# Dependence of the maximum zone-centre phonon frequency without LO shift of SiC (wurtzite) on strain along [0001] under uniaxial stress

For SiC (wurtzite), the strain along [0001] under uniaxial stress that gives a maximum zone-centre phonon frequency without LO shift of 805 cm⁻¹ within 4 cm⁻¹ is determined with WC, using ABINIT 10.8.3. Runs are restricted to -3, -1.5, 0, +1.5 and +3 %.

A value of 874 cm⁻¹ results from the initial run at -3 %. 0 % was chosen next and gave 828 cm⁻¹. It was selected because the first run, made at an extreme setting, gave a value that was too high, which leaves only the settings on one side. The last two runs, joined by a straight line, point to about +1.5 %. The nearest setting that can be used is +1.5 %, where 804 cm⁻¹ is found. This lies within the tolerance of the target, and the search is stopped here.